At which pressure does the density of Hf3C2 (P6_3/mmc) reach 12.09 g/cm³, within 0.03 g/cm³? Calculations with SevenNet-0 in SevenNet 0.13.0 answer this. Calculations are available only at 0, 1.5, 3 and 6 GPa.

Starting at 0 GPa, the value is 11.86 g/cm³. The value so far is too low. Since pressure raises the density, the next setting is 3 GPa, which gives 12.17 g/cm³.

The runs at 0 GPa and 3 GPa lie on either side of the target. At 1.5 GPa, between them, the value is 12.04 g/cm³. No setting meets the target of 12.09 g/cm³. It lies between the results for 1.5 GPa and 3 GPa, and the closer of these is 1.5 GPa with 12.04 g/cm³. Linear interpolation places the target near 2.1 GPa.